The target is a mean nearest-neighbour distance of 2.148 Å ± 0.001 Å for Sr2ZrTiO6 (P4/mmm). The required pressure is found from rigid-ion Morse runs in LAMMPS 22 Jul 2025. Calculations are available only at 0, 2, 4 and 6 GPa.

At 6 GPa, the result is 2.125 Å. The value is too low. Since pressure usually brings the atoms closer together, the next setting is 4 GPa, which gives 2.132 Å.

The last two results, joined by a straight line, meet the target near -0.6 GPa. At 0 GPa, the closest available setting, the value is 2.148 Å. The result lies within tolerance, so the search stops after three runs.